**Tuning the band gap of Pb3SeS2 (I4/mmm) through the biaxial strain in the (001) plane**

The aim is to find the biaxial strain in the (001) plane at which Pb3SeS2 (I4/mmm) has a band gap of 0.548 eV, to within 0.006 eV. Each run uses PBE in Quantum ESPRESSO 7.5. No setting other than 0, +0.8, +1.6 and +2.4 % is available for a run.

Run one is made at 0 % and gives 0.435 eV. A value too low at the extreme setting leaves settings on one side only. Of these, +1.6 % comes next. Its result is 0.518 eV. By a linear estimate from the two most recent runs, the target lies at about +2.18 %. At +2.4 %, the nearest available setting, the result is 0.549 eV. The target is reached at +2.4 %, which gives 0.549 eV.